The task for InAlN2 (Pmc2_1) is to find the biaxial strain in the (001) plane that brings its volume per atom to 13.25 Å³, within 0.02 Å³, using PBE calculations in VASP 6.6.1. We can run at 0, +0.8, +1.6 and +2.4 %, with nothing in between.

Run 1, at 0 %, comes out at 13.10 Å³.

Because stretching a crystal usually gives it more volume, a value that is too low means stepping toward +0.8 %. Result: 13.25 Å³.

This meets the tolerance. Search finished.